Finding the pressure that gives AlB7N8 (P-6m2) a target mean nearest-neighbour distance

At which pressure does the mean nearest-neighbour distance of AlB7N8 (P-6m2) come to 1.498 Å, within 0.001 Å? We answer this with PBE+D3(BJ) calculations in VASP. Runs are available at 0, 1.5, 3 and 6 GPa and at no other setting.

The first run, at 0 GPa, gives 1.507 Å. The value so far is too high. Since pressure usually brings the atoms closer together, the search moves to 3 GPa, which gives 1.502 Å.

The last two runs define a straight line that hits the target at about 5.4 GPa. We calculate at the nearest available setting, 6 GPa, which gives 1.498 Å. This is within the tolerance, so the search ends.